Matching a desired Debye temperature within crystals of the Cu3Au type that contain indium

A Debye temperature of 144.4 K, within 4.0 K, was sought among 8 crystals of the Cu3Au type that contain indium by calculating one candidate at a time with PBEsol in the unnamed code.

The candidates are listed below together with their volume per atom, as determined in earlier calculations.

```
candidate,volume per atom (Å³)
YIn3,23.79
InPd3,15.64
LuIn3,23.13
LiIn3,22.49
ScIn3,22.06
LaIn3,26.01
InPt3,15.92
MgIn3,23.85
```

In the search, use was made of the tendency, seen in earlier results for crystals of the Cu3Au type that contain indium, of a larger volume per atom to go mostly with a lower Debye temperature.

1. First, LiIn3 was calculated, yielding a Debye temperature of 168.5 K.
2. Too high a result led to the choice of a crystal with a larger volume per atom, namely MgIn3 (23.85 Å³), which yielded 141.6 K.

With this, the sought crystal was found after two runs in total.